Here the search runs over 13 crystals of three elements. The aim is a minimum direct gap of 2.50 eV, within 0.20 eV, and each candidate is calculated separately with HISS in the unnamed plane-wave code. All crystal structures were first relaxed with a different method, namely r2SCAN, and then used in these calculations.

What we know in advance is the mean atomic mass of each candidate, shown in the table below.

```
candidate  structure  mean atomic mass (u)
BaTiO3           R3m                    47
MgCd2O3         P3m1                    50
Ga2AsP            Cm                    61
LiIO3           P6_3                    36
MgZn2O3         P3m1                    34
LaAlO3          R-3c                    43
Li2GeF6         P321                    22
Li2PbF6         P321                    37
MgSn2O3         P3m1                    52
GeBi2Te4       I-4m2                   143
NaIO3           P6_3                    40
SiGe2C3         P3m1                    35
Sc2GeTe4       I-4m2                    96
```

For crystals of three elements, previous results indicate that the mean atomic mass and the minimum direct gap tend to move in opposite directions, those with a higher mean atomic mass mostly having a smaller minimum direct gap. We use this to pick candidates.

1. The first candidate is Li2GeF6, whose minimum direct gap comes out as 10.43 eV.
2. Since the value is too high, the next candidate is Sc2GeTe4, with a higher mean atomic mass of 96 u. Its result is 1.11 eV.
3. Too low. Following the rule of thumb, we choose MgSn2O3, whose mean atomic mass of 52 u is lower, and find 2.53 eV.

This is the crystal we sought: MgSn2O3, with 2.53 eV, found after three runs.